A target mean nearest-neighbour distance of 1.912 Å for LaLuAl2O6 (P-3m1), within 0.002 Å, is approached by varying the pressure, with each run computed using PBEsol in GPAW. Runs could be performed at 0, 3, 6, 9 and 12 GPa only.

The first run, at 0 GPa, gives 1.946 Å. 6 GPa was tried next, because the value so far was too high and pressure usually brings the atoms closer together. It gave 1.928 Å. A linear estimate from the last two runs places the target near 11.3 GPa, so the closest available setting, 12 GPa, is used next and yields 1.912 Å. The search is concluded at 12 GPa, where 1.912 Å meets the target. Three runs were performed in total.